A value of the share of Zr replaced by Hf is looked for at which the lattice parameter a of Zr2In3Au3 (P-4m2) lies within 0.0010 Å of 4.2529 Å. The calculations are done in the unnamed plane-wave code with r2SCAN. Calculations can be run only at the following settings: 0, 25, 50, 75 and 100 %.

First, the calculation is run at 75 %, giving 4.2632 Å.

So far the value is too high. One run is not enough to show which way to go, so the calculation is repeated at 25 %, giving 4.2755 Å.

The result is further from the target than before, which shows that the wrong direction was chosen. A run at 100 %, on the other side, gives 4.2526 Å.

The target is therefore met within the tolerance, and the search ends here after three runs.

For exactly 4.2529 Å, a setting of about 99.3 % would be needed, if the runs are interpolated.

The runs are collected in the following table in the order in which they were carried out.

```
share replaced (%)   a (Å)
75                  4.2632
25                  4.2755
100                 4.2526
```